## Finding the biaxial strain in the (001) plane that gives RuO2 (rutile) the density of states near the Fermi level we want

Our goal here is a density of states near the Fermi level of 0.77 states/eV per atom for RuO2 (rutile), within 0.01 states/eV per atom. We vary the biaxial strain in the (001) plane and calculate each setting with PBE in CP2K 2026.2. We can only run calculations at -3, -1.5, 0, +1.5 and +3 %, so those are the settings we have to work with.

We start at −3 % and get 0.53 states/eV per atom. Starting at an end of the range, we get a value that is too low. That leaves one direction to search in. 0 % comes next and gives 0.59 states/eV per atom. Good direction, too short a step. We go further, to +1.5 %, and get 0.65 states/eV per atom. A straight line through our last two results says about +4.5 %. We pick +3 %, the setting nearest to it, and get 0.77 states/eV per atom. This one lands close enough to 0.77 states/eV per atom, inside the tolerance, and the search ends.

This table collects the runs described above, in the order we did them.

| strain (%) | DOS within 0.2 eV of the Fermi level (states/eV per atom) |
|---|---|
| −3 | 0.53 |
| 0 | 0.59 |
| 1.5 | 0.65 |
| 3 | 0.77 |